Sought is the crystal among 13 crystals that contain boron with an elastic constant C11 of 211.8 GPa, within 10.0 GPa. The elastic constant C11 is calculated one candidate at a time with PBE in GPAW.

From previous calculations, the formation energy is available for each candidate. These values are given below.

```
candidate  structure  formation energy (eV/atom)
AlBSbAs         P3m1                      0.0406
Ga2BP3          P3m1                     -0.1728
AlBAs2          P3m1                      0.0022
LiBS2          I-42d                     -0.8086
TaNbB2        P4/mmm                     -0.6429
GaBSbAs         P3m1                      0.2075
AlBN2           P3m1                     -0.8895
BSb         wurtzite                      0.3572
GaB2P3          P3m1                     -0.1637
CeB6           Pm-3m                     -0.5168
Nb2BP       P6_3/mmc                     -0.8822
TiB2          P6/mmm                     -1.0557
B2PN           P-4m2                     -0.2706
```

Among crystals that contain boron, a higher formation energy has mostly been found together with a lower elastic constant C11 in earlier calculations, and the search is guided accordingly.

1. The search starts with AlBAs2, for which 158.4 GPa is obtained.
2. The result is too low. GaB2P3, whose formation energy is lower at -0.1637 eV/atom, follows and gives 215.2 GPa.

This crystal is therefore the one that was sought, and the search ends.